On the dependence of the ionisation energy of GaP (zinc blende) on thickness of a film with (110) faces

For GaP (zinc blende), we seek the thickness of a film with (110) faces that brings the ionisation energy to 5.298 eV, allowing a deviation of 0.002 eV. The values come from Quantum ESPRESSO 7.5 calculations with PBEsol. Calculations are available at 5.8, 9.6, 13.5 and 17.3 Å and at no other settings.

At 17.3 Å, the starting point, the result is 5.293 eV. Since the first run sat at a limit of the range and undershot, the remaining candidates all lie on one side. Of these, 13.5 Å comes next, with a result of 5.299 eV. Here the result agrees with the target of 5.298 eV to within the tolerance, and the search closes after two runs.